For PbO (P4/nmm), runs with r2SCAN+rVV10 in the unnamed code search for the biaxial strain in the (110) plane that brings the band gap to 1.618 eV, within 0.020 eV. At settings other than -1.5, 0, +1.5 and +3 %, no runs can be done.

With -1.5 % as the starting point, the value is 1.336 eV.

A first run at the outermost setting fell short, giving a value that was too low. Settings on the opposite side are all that remain. At +1.5 %, the result is 1.610 eV.

The target of 1.618 eV is met within the tolerance, and the search is complete after two runs.